The question for this entry: which of 10 crystals of space group P4mm has a density of states near the Fermi level of 0.85 states/eV per atom, within 0.02 states/eV per atom? We calculate the density of states near the Fermi level with OFR2 in VASP, one candidate at a time. The crystal structures were relaxed beforehand with r2SCAN, not with the method used for these values. Each candidate's mean atomic mass is known in advance and given below.

```json
[
  {"candidate": "Ti2W2SiGe", "mean atomic mass (u)": 94},
  {"candidate": "Ti2Nb2CN3", "mean atomic mass (u)": 42},
  {"candidate": "HfTaNbRu3", "mean atomic mass (u)": 126},
  {"candidate": "Ti2V2SiGe", "mean atomic mass (u)": 50},
  {"candidate": "Ti2Mo2SiGe", "mean atomic mass (u)": 65},
  {"candidate": "Zr2Nb2CN3", "mean atomic mass (u)": 53},
  {"candidate": "Nb2V2CN3", "mean atomic mass (u)": 43},
  {"candidate": "TaNbRu3W", "mean atomic mass (u)": 127},
  {"candidate": "Hf2Nb2CN3", "mean atomic mass (u)": 75},
  {"candidate": "ZrTaNbRu3", "mean atomic mass (u)": 111}
]
```

For crystals of space group P4mm, earlier results show a density of states near the Fermi level that is mostly higher where the mean atomic mass is higher. We let this guide which candidate to try. Our first calculation is for Zr2Nb2CN3: 0.35 states/eV per atom. To bring the value up we choose a higher mean atomic mass: TaNbRu3W has 127 u and gives 0.84 states/eV per atom. That is close enough to 0.85 states/eV per atom, and this crystal is the one we were after.